# Finding the pressure that gives AlNi3 (Cu3Au type) a target volume per atom

We want the volume per atom of AlNi3 (Cu3Au type) to come to 10.48 Å³, give or take 0.04 Å³, and we look for the pressure that does this. Each run is a PBEsol calculation in Quantum ESPRESSO. Our choice is restricted to 0, 4, 8, 12 and 16 GPa, because these are the only settings at which a run can be done.

The starting run at 0 GPa comes out at 10.90 Å³. The value so far is too high. Since pressure lowers the volume per atom, the next run uses 8 GPa, which gives 10.50 Å³. This is close enough to 10.48 Å³, so the search is complete after two runs.